**Finding the pressure that gives GaMo3 (Pm-3n) its target mean nearest-neighbour distance**

This memo tracks a search: for GaMo3 (Pm-3n), what pressure brings the mean nearest-neighbour distance to 2.5236 Å within 0.0007 Å? Each run uses PBEsol in VASP. The choice is restricted to the settings we can actually run, which are 0, 1.5, 3 and 4.5 GPa.

First up is 0 GPa, giving 2.5283 Å. So far the result is too high. We know that pressure usually brings the atoms closer together, so that points to 3 GPa as the next setting. It gives 2.5184 Å. From the last two runs, a linear estimate lands at about 1.4 GPa. The closest setting we can use is 1.5 GPa. Result: 2.5233 Å. That is inside the tolerance, so the search stops here after three runs.